**Searching sheets that contain platinum for a target ionisation energy**

I look for an ionisation energy of 5.87 eV, within 0.07 eV, among 13 sheets that contain platinum. Each candidate is calculated separately with rev-vdW-DF2 in VASP 6.6.1. I start from the mean nearest-neighbour distances calculated earlier for each candidate.

| candidate | form | mean nearest-neighbour distance (Å) |
|---|---|---|
| PtSe2 | 2 layers | 2.53 |
| PdPt3S8 | single layer | 2.39 |
| PtSnSe3S | 2 layers | 2.51 |
| PtO2 | single layer | 2.05 |
| ZnPtO2 | 2 layers | 2.06 |
| PtSnS4 | 3 layers | 2.44 |
| Pt3Se4S2 | single layer | 2.45 |
| PtSnSe4 | 3 layers | 2.57 |
| NiPtO4 | single layer | 1.92 |
| PdPtSe2S2 | single layer | 2.30 |
| PtSeS | 4 layers | 2.46 |
| PtS2 | single layer | 2.40 |
| Pt2SnS6 | 2 layers | 2.42 |

Among sheets that contain platinum, a larger mean nearest-neighbour distance has mostly gone with a lower ionisation energy in earlier results. This guides my choice.

1. PtSeS comes first. It gives 5.65 eV.
2. Below target. The next choice is PtS2, with a smaller mean nearest-neighbour distance of 2.40 Å, giving 6.56 eV.
3. A straight line through the last two results puts the target at a mean nearest-neighbour distance of about 2.45 Å. Of those left, Pt3Se4S2 comes nearest, at 2.45 Å. It gives 5.90 eV.

This is the crystal I was looking for.